Calculations with PET-OMAD-S in UPET 0.3.1 are used to find which of 12 crystals of space group R-3m has a volume per atom of 21.44 Å³, within 0.50 Å³. They are made for one candidate at a time. The following table lists the known mean atomic mass of every candidate.

| candidate | mean atomic mass (u) |
|---|---|
| Si4C | 25 |
| La2ZnAlAg4 | 100 |
| Hf5N4 | 105 |
| CsYTe2 | 119 |
| NaScO2 | 25 |
| TaNb2B6 | 48 |
| NbPt | 144 |
| TaAl2B6 | 33 |
| MgCdSe2 | 74 |
| YZnPO | 50 |
| SnC | 65 |
| Mo3Sb2 | 106 |

Within crystals of space group R-3m, earlier results show a higher mean atomic mass mostly paired with a larger volume per atom, and this is what guides the choice here.

We begin with TaAl2B6 and obtain 8.74 Å³.

Since the value is too low, the next candidate is La2ZnAlAg4, with a higher mean atomic mass of 100 u. Its result is 21.74 Å³.

With this, the crystal that matches the target of 21.44 Å³ has been found.